This section finds the strain along [110] under uniaxial stress at which the density of SnO2 (rutile) comes to 6.561 g/cm³, within 0.006 g/cm³, using calculations with BEEF-vdW in VASP. Calculations are available only at -0.8, 0, +0.8 and +1.6 %.

A first run at −0.8 % yields 6.606 g/cm³. So far the value is too high. It is known that stretching a crystal usually lowers its density, and this points to 0 % as the next setting. The calculation there gives 6.565 g/cm³. Since the value is now within the tolerance, no further runs are needed. The search took two runs in all.